## Screening crystals of space group I-4 for a given formation energy

This section describes a search among 11 crystals of space group I-4 for a formation energy of -2.4602 eV/atom, within a tolerance of 0.0800 eV/atom. Each candidate was calculated in turn with LDA as implemented in GPAW. Below, the candidates are listed together with their mean nearest-neighbour distance from earlier calculations.

```json
[
  {"candidate": "LiIn2AgSe4", "mean nearest-neighbour distance (Å)": 2.520},
  {"candidate": "MgZnCdHgTe4", "mean nearest-neighbour distance (Å)": 2.659},
  {"candidate": "LiIn2AgTe4", "mean nearest-neighbour distance (Å)": 2.702},
  {"candidate": "Mg2SiSnN4", "mean nearest-neighbour distance (Å)": 1.871},
  {"candidate": "Zr2SiGeO8", "mean nearest-neighbour distance (Å)": 1.784},
  {"candidate": "Mg2SiPbP4", "mean nearest-neighbour distance (Å)": 2.351},
  {"candidate": "Ga2CdS4", "mean nearest-neighbour distance (Å)": 2.314},
  {"candidate": "Al2HgS4", "mean nearest-neighbour distance (Å)": 2.288},
  {"candidate": "LiIn2AgS4", "mean nearest-neighbour distance (Å)": 2.411},
  {"candidate": "SiGeO4", "mean nearest-neighbour distance (Å)": 1.649},
  {"candidate": "ZnAlInS4", "mean nearest-neighbour distance (Å)": 2.290}
]
```

For crystals of space group I-4, earlier results indicate that the formation energy is mostly higher where the mean nearest-neighbour distance is larger. The choice of candidates follows this trend. Starting with Mg2SiSnN4, we obtain a formation energy of -1.0144 eV/atom. Too high a value calls for a smaller mean nearest-neighbour distance. The next candidate is SiGeO4, at 1.649 Å, and it gives -2.4166 eV/atom. That matches the target of -2.4602 eV/atom, so this is the crystal sought, found after two runs.